How the volume per atom of Sr2ZrTiO6 (Pmm2) depends on pressure

The question is at which pressure the volume per atom of Sr2ZrTiO6 (Pmm2) reaches 13.071 Å³, within 0.040 Å³. I answered it with PET-OMat-S calculations in UPET 0.3.1. I can only run it at 0, 2, 4, 6 and 8 GPa.

Starting at 0 GPa, I got 13.644 Å³. The current value is too high. The relevant fact here is that pressure lowers the volume per atom. Following it, the next setting is 4 GPa. That run gives 13.237 Å³.

Drawing a straight line through the last two points puts the target near 5.6 GPa. The nearest setting I can use is 6 GPa. It gives 13.066 Å³. That is close enough to the target of 13.071 Å³, and I stopped there.